The question here is at which pressure the density of Mg2Si (antifluorite) reaches 2.14 g/cm³, within 0.01 g/cm³. We answer it with r2SCAN calculations in GPAW. Runs can only be done at the following settings: 0, 1.5, 3, 4.5 and 6 GPa.

At 0 GPa, the first calculation gives 2.00 g/cm³.

Running 1.5 GPa next gives 2.05 g/cm³. The choice of side comes from the fact that pressure raises the density, and the value before it was too low.

The last two runs, joined by a straight line, point to about 4.2 GPa. So we take 4.5 GPa, the closest available setting, which gives 2.14 g/cm³.

This is close enough to 2.14 g/cm³: 4.5 GPa gives 2.14 g/cm³. That makes three runs altogether.